# Na3Sb (Pmm2): volume per atom as controlled by strain along [010] under uniaxial stress

The question addressed here is what strain along [010] under uniaxial stress gives Na3Sb (Pmm2) a volume per atom of 28.695 Å³, to within 0.020 Å³. Each step is a calculation with SevenNet-l3i5, carried out in SevenNet 0.13.0. The available settings are limited to 0, +0.8, +1.6 and +2.4 %.

The first run, at 0 %, gives 28.476 Å³. The current value is too low, and stretching a crystal usually gives it more volume. The search therefore continued with +0.8 %, which produced 28.562 Å³.

On a straight-line estimate the target falls at about +2.04 %, so the next run is at the nearest setting, +2.4 %. It gives 28.755 Å³. From a linear estimate the target should lie at roughly +1.90 %. The run is made at +1.6 %, the closest available setting, and returns 28.659 Å³. Neither +1.6 % nor +2.4 % gives a result within the tolerance, although 28.695 Å³ lies between them. Of the two, +1.6 % is nearer, with 28.659 Å³. A linear estimate between the two results puts the target at about +1.90 %.

For reference, the runs are summarised below in the order in which they were performed.

| strain (%) | volume per atom (Å³) |
|---|---|
| 0 | 28.476 |
| 0.8 | 28.562 |
| 2.4 | 28.755 |
| 1.6 | 28.659 |